## Search over biaxial strain in its plane for the target mean nearest-neighbour distance of MoTeO6 (single layer)

At which biaxial strain in its plane does the mean nearest-neighbour distance of MoTeO6 (single layer) reach 1.868 Å, within 0.001 Å? We answer this with PBE calculations in CP2K 2026.2. We can run calculations only at 0, +1.5, +3 and +4.5 %.

Starting at 0 %, the calculation gives 1.859 Å. Because stretching a crystal usually moves its atoms apart, a result that is too low points to +1.5 % as the next setting. That run gives 1.864 Å. A linear estimate from the last two runs puts the target near +2.7 %. We run at +3 %, the closest available setting, and obtain 1.868 Å. That is within the tolerance, which ends the search after three runs.